Question: at what strain along [0001] under uniaxial stress does the transverse strain of Co3Ge2S2 (R-3m) reach 0.7 %, within 0.1 %? I answered this with PBEsol calculations in VASP 6.6.1. There are no runs outside -2.4, -1.2, +1.2 and +2.4 %, so intermediate settings cannot be checked.

The initial calculation at +2.4 % gives −0.7 %. Current result: too low. A crystal that is stretched in one direction usually shrinks across it, so the correction points one way, and −1.2 % is the next run. It gives 0.4 %.

The last two runs, joined by a straight line, reach the target at roughly −2.2 %. At −2.4 %, the nearest possible setting, the result is 0.7 %. This meets the target within the tolerance. Total: three runs.